Locating a crystal with a set density among crystals of space group Fmmm

Among 12 crystals of space group Fmmm, a density of 7.4 g/cm³, within 0.6 g/cm³, is sought. Each candidate is calculated in turn with PBEsol in VASP 6.6.1. Known mean atomic mass of the candidates:

| candidate | mean atomic mass (u) |
|---|---|
| Hf | 178.49 |
| Y | 88.91 |
| Si | 28.09 |
| HCl | 18.23 |
| Sb | 121.76 |
| Nb2Ru | 95.63 |
| W | 183.84 |
| In | 114.82 |
| Rb | 85.47 |
| Ta | 180.95 |
| Li | 6.94 |
| Be | 9.01 |

Earlier results for crystals of space group Fmmm show that a higher mean atomic mass mostly goes with a higher density. This guides the choice of candidates. The first candidate is Be, with a density of 1.7 g/cm³. The value falls short of the target, so the next candidate has a higher mean atomic mass. Rb, at 85.47 u, gives 1.6 g/cm³. Against the rule of thumb, Rb moved the result away from the target. The mean atomic mass does not decide alone. To bring the value up, the next candidate has a higher mean atomic mass: Sb (121.76 u). The result is 7.8 g/cm³. That is close enough to the target, and this crystal is the one looked for.